Find, with MACE-MPA-0 in MACE, the strain along [0001] under uniaxial stress that gives MoSi4C5 (P3m1) a mean nearest-neighbour distance of 1.9083 Å within 0.0005 Å. The calculations can be run at -1.5, 0, +1.5 and +3 % and at no other setting.

The first run, at -1.5 %, gives 1.8981 Å. Because stretching a crystal usually moves its atoms apart, a value that is too low calls for +1.5 %. Result: 1.9049 Å. The last two runs, joined by a straight line, point to about +3.0 %. At +3 %, the closest available, the result is 1.9086 Å. This matches 1.9083 Å within the tolerance. The search ends after three runs.

The table lists every run above in order of execution.

| strain (%) | mean nearest-neighbour distance (Å) |
|---|---|
| -1.5 | 1.8981 |
| 1.5 | 1.9049 |
| 3 | 1.9086 |